## Screening crystals that contain antimony for a target minimum direct gap

Among 10 crystals that contain antimony, the aim is a minimum direct gap of 0.19 eV within 0.03 eV. Candidates are calculated one after another with SCAN in GPAW. All calculations use structures relaxed beforehand with rev-vdW-DF2.

Known values of mean atomic mass for all candidates:

```json
[
  {"candidate": "YGe2SbTe5", "structure": "P3m1", "mean atomic mass (u)": 110.44},
  {"candidate": "ScGe2SbTe5", "structure": "P3m1", "mean atomic mass (u)": 105.55},
  {"candidate": "CuSn2SbF8", "structure": "P4mm", "mean atomic mass (u)": 47.89},
  {"candidate": "ScGe2SbS5", "structure": "P3m1", "mean atomic mass (u)": 52.48},
  {"candidate": "Ge2Sb2Te5", "structure": "P-3m1", "mean atomic mass (u)": 114.09},
  {"candidate": "Ge2BiSbTe5", "structure": "P3m1", "mean atomic mass (u)": 123.78},
  {"candidate": "ScGe2SbSe5", "structure": "P3m1", "mean atomic mass (u)": 78.54},
  {"candidate": "CuSn2SbBr8", "structure": "P4mm", "mean atomic mass (u)": 88.50},
  {"candidate": "GeBiSb3Te7", "structure": "P3m1", "mean atomic mass (u)": 128.34},
  {"candidate": "CuSn2SbCl8", "structure": "P4mm", "mean atomic mass (u)": 58.86}
]
```

Among crystals that contain antimony, a higher mean atomic mass has mostly gone with a smaller minimum direct gap in earlier results, and the search uses this as a guide.

First comes ScGe2SbSe5, whose minimum direct gap comes out as 0.76 eV. This is too high, so a crystal with a higher mean atomic mass comes next: Ge2Sb2Te5, whose mean atomic mass is 114.09 u. It gives 0.18 eV. That is close enough to 0.19 eV, so the search stops after two runs.